# Screening crystals that contain barium by bulk modulus

We have 11 crystals that contain barium and want the one whose bulk modulus is 159 GPa, give or take 5 GPa. Using PET-OMAD-S+D3(BJ) in UPET, we compute the bulk modulus candidate by candidate.

Here is the mean nearest-neighbour distance for each candidate, taken from earlier calculations.

| candidate | structure | mean nearest-neighbour distance (Å) |
|---|---|---|
| BaCl2 | fluorite | 3.10 |
| BaAg2S2 | P-3m1 | 2.67 |
| BaSeS | Cc | 2.58 |
| BaTiO3 | cubic perovskite | 2.14 |
| BaHfS3 | P4mm | 2.65 |
| Ba2TiSnO6 | Fm-3m | 2.15 |
| BaSrZnMoO6 | F-43m | 2.10 |
| BaNa2S2 | P-3m1 | 2.83 |
| K2BaS2 | P-3m1 | 3.04 |
| BaCl2 | CdI2 type | 3.03 |
| BaSnO3 | cubic perovskite | 2.22 |

Earlier results give a guide for crystals that contain barium: when the mean nearest-neighbour distance is larger, the bulk modulus is mostly lower. Starting with Ba2TiSnO6, we get 166 GPa. That is too high, so next we take a crystal with a larger mean nearest-neighbour distance: BaSnO3, whose mean nearest-neighbour distance is 2.22 Å. It gives 158 GPa. This crystal meets the target, and we stop after two runs.